### A target volume per atom among crystals that contain cadmium

Which of these 13 crystals that contain cadmium has a volume per atom of 14.331 Å³, give or take 0.700 Å³? We go through them one by one, computing the volume per atom with PBE in VASP. We already know the mean atomic mass of all the candidates:

| candidate | structure | mean atomic mass (u) |
|---|---|---|
| MgCd5As4 | P-42m | 88.60 |
| Zn3Cd3C2S2 | Cmm2 | 62.15 |
| Cd4Te2SeS | Pm | 101.98 |
| MgCd2SnS4 | Pmm2 | 62.01 |
| Cd2PbSe3 | P-3m1 | 111.49 |
| Zn5Cd2SeS6 | R3m | 58.79 |
| ZnCdTe2 | P4/mmm | 108.25 |
| Cd4SeS3 | P3m1 | 78.10 |
| CdCuSb | half-Heusler | 99.24 |
| ZnCdF4 | Cmmm | 42.30 |
| Cd4CuAg7 | P-3m1 | 105.69 |
| Zn5CdO6 | Pmm2 | 44.61 |
| Cd3BiSb | Cmme | 133.59 |

So, going by earlier results for crystals that contain cadmium, a higher mean atomic mass mostly means a larger volume per atom, and that is how the candidate is chosen.

First up is Cd2PbSe3, which gives 25.668 Å³. The result is too high, so a crystal with a lower mean atomic mass comes next: MgCd2SnS4, with a mean atomic mass of 62.01 u. It gives 29.223 Å³. The rule of thumb let us down with MgCd2SnS4, whose result moved away from the target. The mean atomic mass is only part of the picture, and we continue. We're above the target, so we pick ZnCdF4, whose mean atomic mass of 42.30 u is lower. That gives 14.115 Å³. So this is the crystal we were looking for.